## Finding the thickness of a film with (110) faces that gives ZrPtSi (half-Heusler) a wanted surface energy

Question: what thickness of a film with (110) faces gives ZrPtSi (half-Heusler) a surface energy of 1.994 J/m², within 0.004 J/m²? Runs at several settings with PET-OMAD-S in UPET answer it. Only the following settings can be run: 4.3, 6.4, 8.6 and 10.7 Å.

A first calculation at 6.4 Å gives 2.062 J/m². The value is above the target. With a single point the direction is not yet known, so we try 4.3 Å next and get 1.994 J/m². This is within the tolerance, so the search stops here.